The search concerns 14 crystals of the NiAs type. The aim is to find one with a density of 8.33 g/cm³ ± 0.30 g/cm³, calculating the candidates one at a time with WC in Quantum ESPRESSO 7.5.

The candidates and their known mean atomic masses are listed here.

\begin{tabular}{lr}
\hline
candidate & mean atomic mass (u) \\
\hline
PtPb & 201.14 \\
MgSe & 51.64 \\
AuSn & 157.84 \\
RhPb & 155.06 \\
SiGe & 50.36 \\
PtSn & 156.90 \\
BAs & 42.87 \\
PbTe & 167.40 \\
LiAu & 101.95 \\
CdAu & 154.69 \\
RhB & 56.86 \\
PdPb & 156.81 \\
NbTe & 110.25 \\
PbSe & 143.09 \\
\hline
\end{tabular}

For crystals of the NiAs type, earlier results indicate that the density is mostly higher where the mean atomic mass is higher. This serves as a guide.

The search starts with SiGe, which gives 4.71 g/cm³. The value lies below the target. Next comes NbTe, which has a higher mean atomic mass, namely 110.25 u, and gives 7.96 g/cm³. A value below the target calls for a higher mean atomic mass. The choice is CdAu, whose mean atomic mass is 154.69 u, and its result is 11.88 g/cm³. This is too high, so a crystal with a lower mean atomic mass is next: PbSe, with 143.09 u. It gives 8.27 g/cm³. The search is complete. This crystal is the one that was looked for.